### Reaching a target band gap in ZnS (zinc blende) by adjusting the share of Zn replaced by Cd

This section asks what share of Zn replaced by Cd brings the band gap of ZnS (zinc blende) to 2.288 eV. A tolerance of 0.060 eV applies, and the calculations use r2SCAN in the unnamed plane-wave code. No settings other than 0, 25, 50, 75 and 100 % can be run.

Starting at 100 %, the calculation returns 1.543 eV. The first run used an extreme setting, and its value was too low. Only settings on one side therefore remain. The next run uses 75 %. It gives 1.739 eV. The last two runs define a straight line that meets the target at roughly 5 %. The setting 0 % lies closest to this. It gives 2.703 eV. A straight line through the last two runs reaches the target at about 32 %. The nearest available setting is 25 %, which gives 2.296 eV. With this value the target is reached within the tolerance. The search is complete.